## Volume per atom of InBSbAs (Pmm2) versus pressure: search for a target value

Target: a volume per atom of 21.457 Å³ for InBSbAs (Pmm2), within 0.070 Å³. The pressure is varied, and each run is calculated with r2SCAN in VASP. Only the settings 0, 1.5, 3 and 4.5 GPa are accessible to the calculations.

The first run, at 3 GPa, gives 21.847 Å³. The value so far is too high. Since pressure lowers the volume per atom, the next setting is 4.5 GPa, which gives 21.442 Å³. The result meets the target of 21.457 Å³ within tolerance, so the search stops here, after two runs. Exactly 21.457 Å³ corresponds, by interpolation, to about 4.44 GPa.